The question here is which of 14 crystals that contain tungsten reaches a minimum direct gap of 1.29 eV, give or take 0.04 eV. We calculated the minimum direct gap one candidate at a time, using rev-vdW-DF2 in VASP. From earlier calculations we already know the formation energy for every candidate. These values are shown here:

<table>
<tr><th>candidate</th><th>formation energy (eV/atom)</th></tr>
<tr><td>W2TeS3 (C2/m)</td><td>−0.71</td></tr>
<tr><td>WMoSe2S2 (P3m1)</td><td>−0.80</td></tr>
<tr><td>CrWSe4 (P-6m2)</td><td>−0.51</td></tr>
<tr><td>W3MoSe8 (P-6m2)</td><td>−0.58</td></tr>
<tr><td>CrWS4 (P-6m2)</td><td>−0.89</td></tr>
<tr><td>ZrWO5 (Pmc2_1)</td><td>−2.59</td></tr>
<tr><td>W2TeSe2S (P3m1)</td><td>−0.49</td></tr>
<tr><td>WTeS (Pm)</td><td>−0.46</td></tr>
<tr><td>WMoS4 (Pmma)</td><td>−1.01</td></tr>
<tr><td>WMo3Te5S3 (Pm)</td><td>−0.47</td></tr>
<tr><td>W2MoSe2S4 (Cm)</td><td>−0.86</td></tr>
<tr><td>W3MoTe4Se4 (Pm)</td><td>−0.33</td></tr>
<tr><td>WSnO5 (Pmc2_1)</td><td>−1.78</td></tr>
<tr><td>WSiSb2O8 (Pm)</td><td>−1.96</td></tr>
</table>

To pick candidates, we used a trend from earlier results for crystals that contain tungsten. There, a higher formation energy mostly comes with a smaller minimum direct gap.

We started with WSiSb2O8, which gives 2.19 eV. The value is above the target, so we picked W3MoSe8, which has a higher formation energy (−0.58 eV/atom). Its result is 1.24 eV. A straight line through the last two results puts the target at a formation energy of about −0.65 eV/atom. Of the candidates left, W2TeS3 comes nearest (−0.71 eV/atom), and it gives 1.29 eV. So this is the crystal we were looking for.